**Finding the biaxial strain in the (110) plane for a set strain normal to the plane in KNaNiF4 (I4mm)**

This entry finds the biaxial strain in the (110) plane at which the strain normal to the plane of KNaNiF4 (I4mm) reaches 0.98 %, within 0.20 %. Calculations with PET-OMat-S+D3(BJ) in UPET supply each value. Runs are possible at -2, -1, +1 and +2 % only.

A first run at +1 % returns −0.85 %.

So far the result is too low, and a crystal that is stretched in a plane usually gets thinner across it. The next run therefore uses −2 % and yields 1.75 %.

A linear estimate from the last two runs puts the target near −1.1 %. The run at −1 %, the closest setting available, gives 0.86 %.

This result is close enough to 0.98 %, and the search ends after three runs.